Tuning the maximum atomic spin moment of VW3SeS7 (P3m1) by biaxial strain in the (0001) plane

This study addressed the biaxial strain in the (0001) plane required for a maximum atomic spin moment of 0.618 μB in VW3SeS7 (P3m1), within 0.010 μB. The maximum atomic spin moment was calculated with PBE+D3(BJ) using GPAW 26.7.0. Only the settings -2.4, -1.2, 0, +1.2 and +2.4 % were available for the calculations.

The first run, at 0 %, gave 0.650 μB.

The value so far was too high, so a second calculation was performed at −1.2 % to determine the direction. This gave 0.616 μB.

With this value within the tolerance, the search ended.

Exactly 0.618 μB would be reached at about −1.13 %, as estimated by interpolation between the runs.